## Tuning the minimum direct gap of ScIn2Cu3O6 (C2/m) by biaxial strain in the (001) plane

Runs with vdW-DF-cx in SIESTA 5.4.2 determine at which biaxial strain in the (001) plane the minimum direct gap of ScIn2Cu3O6 (C2/m) comes to 1.28 eV, within 0.01 eV. Geometries come from a prior relaxation with PBEsol. Runs are possible only at the following settings: -1.2, 0, +1.2 and +2.4 %.

First run at 0 %: 1.25 eV. Too low, with no direction known from one run. A second run at +2.4 % yields 1.18 eV. By a straight line through the last two runs, the target lies near -1.0 %. At -1.2 %, the nearest available setting, the result is 1.28 eV. This meets the target within the tolerance. The search ends after three runs.